Using PBE in GPAW 26.7.0, we searched for the pressure at which CaSi2 (R-3m) has a lattice parameter a of 3.80 Å, within 0.01 Å. Only 0, 1, 2 and 4 GPa are available as settings for the runs.

We started at 0 GPa. This gives 3.85 Å. The current result is too high. Because pressure usually shortens the lattice parameters, the search moved to 2 GPa, which gave 3.81 Å. This meets the target within the tolerance. The search required two runs.